The band gap of AlAgS2 (I-42d) as a function of pressure

At which pressure does the band gap of AlAgS2 (I-42d) come to 2.17 eV, within 0.01 eV? I answered this with TPSS calculations in VASP. The geometries were relaxed with HSE06 in a separate step before I ran these calculations. The available settings are 0, 1, 2 and 3 GPa. No runs are possible between or beyond these values.

At 0 GPa, the first run gave 2.12 eV.

My first run used a setting at one end of the available range, and its value was already too low. That left only the settings on one side, so I ran 1 GPa next, which gave 2.17 eV.

Since this lies within the tolerance, no further runs were needed. The search took two runs in total.